## Adjusting strain along [100] under uniaxial stress to reach a chosen volume per atom in Mo2TeS3 (Imm2)

For Mo2TeS3 (Imm2), the volume per atom depends on the strain along [100] under uniaxial stress. Runs with PET-MAD-S 1.6+D3(BJ) in UPET 0.3.1 find the strain along [100] under uniaxial stress that gives 19.769 Å³, within 0.020 Å³. The available settings are -1.6, -0.8, 0, +0.8 and +1.6 %. No other setting can be run.

The search starts at 0 %. The result is 19.948 Å³. The value so far is too high. Since stretching a crystal usually gives it more volume, the next setting is -1.6 %. It gives 19.755 Å³. This is within the tolerance. The search ends.